Here we look for a biaxial strain in the (100) plane that brings the mean nearest-neighbour distance of Mn4Al11 (P-1) to 2.4608 Å. The tolerance is 0.0020 Å. The runs use PET-OMat-S in UPET. The calculations can be done at 0, +1.2, +2.4 and +3.6 %. No other settings are available.

Our first setting is 0 %. It gives 2.4565 Å.
The last value was too low. Since stretching a crystal usually moves its atoms apart, the right move is toward +2.4 %. The result there is 2.4788 Å.
The target lies between the results at 0 % and +2.4 %. So the next run is at +1.2 %, between the two. It gives 2.4681 Å.
The target of 2.4608 Å is bracketed by 0 % and +1.2 %, which are neighbouring settings. Both results still fall outside the tolerance. We report 0 % as the closest, with 2.4565 Å. If we draw a straight line between the two results, the target sits at about +0.4 %.